Which of 11 crystals of space group P4/nmm that contain fluorine has a band gap of 0.57 eV, within 0.08 eV? The band gap is calculated with PBE in VASP, one candidate at a time. Previous calculations provide the following formation energy for the candidates.

```
candidate  formation energy (eV/atom)
BaFeSbF                         -1.63
BaMnSbF                         -1.77
PIF4                            -1.83
BaCuSbF                         -1.71
PBrF4                           -1.89
BaCdBiF                         -1.72
BaCdAsF                         -1.85
SrZnNF                          -1.52
BaZnNF                          -1.48
BaIF                            -2.97
BaCdSbF                         -1.82
```

Previous results on crystals of space group P4/nmm that contain fluorine indicate that the band gap is mostly smaller when the formation energy is higher. This trend directs the search.

For BaCuSbF, the first candidate, the band gap is 0.00 eV. The value is too low. The candidate PBrF4 has a lower formation energy, -1.89 eV/atom, and its result is 2.12 eV. A straight line through the last two results puts the target at a formation energy of about -1.76 eV/atom. Of the remaining candidates, BaMnSbF comes nearest (-1.77 eV/atom) and gives 0.59 eV. The crystal meets the criterion, so no further candidate is needed. Total: three runs.